I looked for a crystal with a density of 3.936 g/cm³, within 0.100 g/cm³, among 12 crystals that contain germanium, working through them one at a time with r2SCAN in GPAW 26.7.0. For every candidate the mean atomic mass was already available, as the table below shows.

<table>
<tr><th>candidate</th><th>mean atomic mass (u)</th></tr>
<tr><td>V3WSi2Ge2 (Pm)</td><td>67</td></tr>
<tr><td>Si2Ge2SnC (P3m1)</td><td>55</td></tr>
<tr><td>Ti3TaSi4Ge4 (C2)</td><td>61</td></tr>
<tr><td>CdCuAgGeTe4 (C2)</td><td>108</td></tr>
<tr><td>GeSn4C3 (P-4m2)</td><td>73</td></tr>
<tr><td>Si4Ge3C (P-43m)</td><td>43</td></tr>
<tr><td>Cd2GeSnAsP3 (P1)</td><td>73</td></tr>
<tr><td>Si4GeSnPbC5 (Cm)</td><td>48</td></tr>
<tr><td>Ge4P7N (R3)</td><td>43</td></tr>
<tr><td>Sr2ZrGeO6 (Fm-3m)</td><td>44</td></tr>
<tr><td>VMoGe3As (Cm)</td><td>73</td></tr>
<tr><td>Ti3Co3Si2Ge (P-6)</td><td>50</td></tr>
</table>

For crystals that contain germanium, earlier results show the mean atomic mass and density mostly rise together: where the mean atomic mass is higher, the density is mostly higher as well. That guided the choice.

The search began with GeSn4C3, at 6.490 g/cm³.

To bring the value down, the next candidate needed a lower mean atomic mass, so I took Si4Ge3C (43 u), which gave 3.916 g/cm³.

This is therefore the crystal the search was meant to find, reached after two runs.